We search 15 crystals of space group R-3m for a degree of spin polarisation near the Fermi level of 63.42 %, allowing a deviation of 3.00 %. The calculations, one candidate at a time, use PBE in CP2K. The structures entering these calculations come from an earlier relaxation with PBEsol. Below you find the mean atomic mass of each candidate, taken as known before the search starts.

| candidate | mean atomic mass (u) |
|---|---|
| InFe2Co4Si | 61.29 |
| CoCu | 61.24 |
| FeNi | 57.27 |
| NaVS2 | 34.51 |
| Fe3Pt | 90.65 |
| Fe2NF | 36.17 |
| FePt | 125.46 |
| TiOF | 27.62 |
| Fe3Mo3Sn2 | 86.60 |
| NiAgO2 | 49.64 |
| Co3Ge2S2 | 55.17 |
| MgFeO2 | 28.04 |
| ZrCoN2 | 44.54 |
| NaVSe2 | 57.97 |
| FePd | 81.13 |

Since earlier results for crystals of space group R-3m show that those with a higher mean atomic mass mostly have a lower degree of spin polarisation near the Fermi level, we let the mean atomic mass guide our choice.

We start with NiAgO2, whose degree of spin polarisation near the Fermi level comes out as 86.05 %. Since we are above the target, the next candidate should have a higher mean atomic mass. We choose CoCu, whose mean atomic mass is 61.24 u, and get 61.59 %. This is the crystal we wanted, found after two runs.